We want to know at which biaxial strain in the (001) plane the minimum direct gap of PbS (rock salt) comes to 0.50 eV, allowing a deviation of 0.01 eV. Calculations with PBE in Elk give the answer. Before these calculations, the structures had been relaxed with another method, r2SCAN. The runs can only be made at the following settings: 0, +1.2, +2.4 and +3.6 %.

The first run, at 0 %, gives 0.44 eV. The first run was made at an extreme setting, and the result was below the target. This leaves settings on one side only. We therefore try +2.4 % next and obtain 0.55 eV. From the last two runs, a linear estimate gives about +1.3 %. The run at +1.2 %, the nearest setting available, yields 0.50 eV. Since this is close enough to 0.50 eV, the search is complete.